Suppose we want a crystal with a density of 7.18 g/cm³, give or take 0.50 g/cm³, among 14 crystals of space group P4/mmm. We calculate the density of the candidates one by one with PBEsol, using the unnamed plane-wave code.

The mean atomic mass is already known for every candidate and is listed in the table below.

```
candidate  mean atomic mass (u)
Cs2HgPBr6                    98
NbMoSi4                      50
Co5Si3Ge2                    52
SrCaSn2O6                    46
CsKPb2I6                    135
NbPtRh2                     123
Al3CuRu2                     58
AlRu3W2                     116
InP2BrO4                     40
CaCoO2                       33
GeSnSe2                      87
Ti2CuRu                      65
TaAu3                       193
RhW                         143
```

For crystals of space group P4/mmm, earlier results show that the mean atomic mass and the density mostly rise together, so that a higher mean atomic mass goes with a higher density. We used this trend to pick the next candidate.

We begin the search with SrCaSn2O6 and obtain a density of 5.81 g/cm³. Since we are below the target, we look for a higher mean atomic mass. For Ti2CuRu it is 65 u, and the result is 7.70 g/cm³. A straight line through the last two results puts the target at a mean atomic mass of about 60 u. Of the candidates left, Al3CuRu2 comes nearest, with 58 u, and it gives 7.31 g/cm³. This crystal is therefore the one we set out to find, with 7.18 g/cm³ as the target, and no further candidates needed checking.